# A crystal with a chosen formation energy from among crystals of space group Pna2_1 that contain nitrogen

Using VASP 6.6.1 with PBEsol, we calculate the formation energy of 13 crystals of space group Pna2_1 that contain nitrogen, one at a time, until one reaches -0.911 eV/atom within 0.050 eV/atom.

Earlier calculations provide the following volumes per atom for the candidates.

```
candidate  volume per atom (Å³)
ZnSnN2                    13.41
BeSiN2                     8.35
ScBN2                      9.04
GaInN2                    13.26
CdN2                      11.93
ScGaN2                    12.66
ZnGeN2                    11.33
ZnSiN2                    10.28
MgSiN2                    10.66
InAlN2                    12.71
GaAlN2                    10.91
ScInN2                    14.79
ScAlN2                    11.96
```

Since earlier results for crystals of space group Pna2_1 that contain nitrogen mostly pair a larger volume per atom with a higher formation energy, we choose candidates accordingly.

The first candidate is GaInN2, with a formation energy of -0.315 eV/atom. The value is above the target. The next candidate should have a smaller volume per atom. ZnGeN2 has 11.33 Å³, and it gives -0.340 eV/atom. The result is above the target. Next is ZnSiN2, with a smaller volume per atom of 10.28 Å³, giving -0.932 eV/atom. With this result the crystal meets the target of -0.911 eV/atom, and we stop after three runs.